Which of the tin-doped crystals has the wanted substitution energy

Search over 10 tin-doped crystals. Target substitution energy: 1.11 eV within 0.05 eV. Each candidate is a separate r2SCAN calculation in the unnamed plane-wave code.

Known distances to the site's neighbours from earlier calculations, listed by candidate:

```
candidate,crystal structure,defect,mean distance to neighbours (Å)
MgGeP2,I-42d,"Sn-doped, cell of 32 atoms",2.70
FeCo2Si,Heusler,"Sn-doped, cell of 32 atoms",2.53
Si4GeC3,Amm2,"Sn-doped, cell of 32 atoms",2.44
CoNi3MoSi7,R3m,"Sn-doped, cell of 36 atoms",2.47
Mg2TaN3,C2/m,"Sn-doped, cell of 36 atoms",2.18
GaInAs2,R3m,"Sn-doped, cell of 28 atoms",2.70
GaInAg2Te4,I-4,"Sn-doped, cell of 40 atoms",2.90
Ga2AgAsSe2,I-4m2,"Sn-doped, cell of 30 atoms",2.71
AlAs,NiAs type,"Sn-doped, cell of 36 atoms",2.74
Nb2AlC,P6_3/mmc,"Sn-doped, cell of 32 atoms",3.01
```

Guide for this search: among tin-doped crystals, those with a larger distance to the site's neighbours mostly have a lower substitution energy. This comes from earlier results.

Starting candidate: Sn-doped FeCo2Si, with 1.91 eV. That is too high. Next comes a crystal with a larger distance to the site's neighbours: Sn-doped MgGeP2, at 2.70 Å. It gives 2.00 eV. Unexpected: Sn-doped MgGeP2 ends up further from the target. The distance to the site's neighbours is not the whole story. The search continues. To lower the result, we choose a larger distance to the site's neighbours. The candidate Sn-doped GaInAg2Te4 (2.90 Å) gives 1.13 eV. This is the crystal that was looked for. The search ends here.